Biaxial strain in the (0001) plane as a control parameter for the volume per atom of CuAu2Sn3 (P6_3/mmc)

For CuAu2Sn3 (P6_3/mmc), the biaxial strain in the (0001) plane is sought at which the volume per atom comes to 20.886 Å³, with a tolerance of 0.030 Å³. Each run is an r2SCAN calculation in VASP. Calculations are available only at -2.25, -1.5, -0.75 and 0 %.

A first calculation at −1.5 % yields 21.061 Å³.

It is known that stretching a crystal usually gives it more volume. Given a result that is too high, the search continued with −2.25 %, which gave 20.881 Å³.

This lies within the tolerance, and the search ends after two runs.

An interpolation between the calculated points puts exactly 20.886 Å³ at about −2.229 %.